Using VASP at the r2SCAN+D3(BJ) level, I search 12 crystals that contain germanium for a volume per atom of 28.62 Å³, with a tolerance of 0.70 Å³, calculating one candidate at a time.

The mean atomic mass is already known for every candidate and is listed below.

```
candidate   structure  mean atomic mass (u)
GeSeS            C2/m                 61.22
ZnGeN2          P-6m2                 41.51
BaGe2       CdI2 type                 94.20
Ge5Sn3             Pm                 89.91
Si3GeS8         I-42m                 34.45
GeSiC2         P6_3mc                 31.18
CaGe2       CdI2 type                 61.78
La2GeI2          R-3m                120.85
K2Hg3Ge2S8         C2                 72.11
SiGe2C3          P3m1                 34.90
MgGeN2          P-6m2                 31.24
GeSe2            C2/c                 76.86
```

In earlier results for crystals that contain germanium, candidates with a higher mean atomic mass mostly showed a larger volume per atom. I choose the next candidate accordingly. I start with Si3GeS8, whose volume per atom comes out as 21.06 Å³. Since the value is too low, the next candidate should have a higher mean atomic mass. I take CaGe2 (61.78 u), which yields 22.65 Å³. Too low. A crystal with a higher mean atomic mass comes next, namely GeSe2 at 76.86 u, which gives 29.10 Å³. This crystal matches the target of 28.62 Å³ within the tolerance, so it is the one I was looking for. The search took three runs.